The question here is which pressure gives BN (P6_3/mmc) a lattice parameter c of 6.48 Å, within 0.01 Å, and we settled it with rev-vdW-DF2 calculations in Quantum ESPRESSO. The available runs are restricted to 0, 0.5, 1 and 2 GPa, and intermediate settings were not computed.

A first calculation at 0 GPa yields 6.56 Å. Given that pressure usually shortens the lattice parameters, a value that is too high points toward 1 GPa, and the run there gave 6.40 Å. A linear estimate from the last two runs points to about 0.50 GPa. We used 0.5 GPa, as near to this as possible, and found 6.48 Å. This lies within the tolerance around the target of 6.48 Å, so the search ends after three runs.